Finding the pressure at which GaSb (wurtzite) attains a chosen volume per atom

At what pressure does GaSb (wurtzite) reach a volume per atom of 28.401 Å³, within 0.100 Å³? I addressed this with a series of PET-MAD-S 1.6 calculations in UPET. Calculations can be carried out only at the following settings: 0, 1, 2, 3 and 4 GPa.

My first run used 0 GPa and gave a value of 28.916 Å³. It is known that pressure lowers the volume per atom. As my value so far was too high, I moved to 2 GPa, where the calculation gave 27.860 Å³. A straight line through the last two runs reaches the target at about 1.0 GPa. The nearest available setting is 1 GPa, which gave 28.359 Å³. This is close enough to 28.401 Å³ to fall within the tolerance, so no further runs were needed.